A crystal with a chosen density among crystals that contain manganese

Target: a density of 5.368 g/cm³, within 0.100 g/cm³. The candidates are 14 crystals that contain manganese. Their density is calculated one by one with PET-OMat-S in UPET. Each candidate's mean atomic mass is given in the following table.

```
candidate    structure  mean atomic mass (u)
Mn2Cr2C         P4/mmm                 45.18
CaMnCo10        P6/mmm                 57.03
Y3MnO6           P-62m                 41.77
BaMnBiSb        I4/mmm                130.75
Mn2Sb           P4/nmm                 77.21
MnFeCo6Si8          R3                 43.07
Mn3Fe8Co           R32                 55.88
TiMn6Al3As3      P-6m2                 52.55
MnFe2BiO6           R3                 47.16
NbMnFe4          P-6m2                 61.87
Mn4Cu             R-3m                 56.66
BaMn2P2         I4/mmm                 61.83
Mn2RuSi          F-43m                 59.76
MnFeO2        I4_1/amd                 35.70
```

Among crystals that contain manganese, a higher mean atomic mass mostly goes with a higher density. Earlier results show this. The choice of candidate follows from it.

First candidate: Mn2RuSi. The calculation gives 8.241 g/cm³.

This lies above the target. The search moves to a lower mean atomic mass. The candidate is MnFeO2 (35.70 u), and it gives 5.334 g/cm³.

It matches the target of 5.368 g/cm³. The search stops after two runs.